We sought the strain along [11-20] under uniaxial stress at which the effective hole mass of WMoSe4 (P-3m1) reaches 0.872 mₑ, within 0.005 mₑ. The effective hole mass was calculated with PBE+D3(BJ) in VASP 6.6.1. Only -1.2, 0, +1.2 and +2.4 % are available as settings for the runs.

At 0 %, the result is 0.943 mₑ. Since the result is too high, we tried +2.4 % to see the trend. It gives 0.871 mₑ. This meets the target within the tolerance. The search required two runs. An interpolation between the runs places exactly 0.872 mₑ at about +2.37 %.